**How strain along [010] under uniaxial stress controls the effective electron mass of ThTi2O6 (C2/c)**

For ThTi2O6 (C2/c), the effective electron mass depends on strain along [010] under uniaxial stress. Which value gives 2.897 mₑ, within 0.010 mₑ? PBEsol calculations in VASP 6.6.1 decide. We may pick from -1, -0.5, 0, +0.5 and +1 %. No other setting can be run.

Run one is at 0 %. It yields 2.791 mₑ.

The result is too low. One run says nothing about direction. So -0.5 % is tried. The result is 2.726 mₑ.

Draw a straight line through the last two results. It hits the target at about +0.82 %. We run the nearest setting, +1 %, and get 2.929 mₑ.

Between 0 % and +1 % the target is crossed. So the next run is at +0.5 %. It gives 2.861 mₑ.

The search ends without a match. Settings +0.5 % and +1 % are neighbours, and 2.897 mₑ falls between their results. Both miss the tolerance. Of the two, +1 % comes closest at 2.929 mₑ. Linear interpolation puts the target near +0.76 %.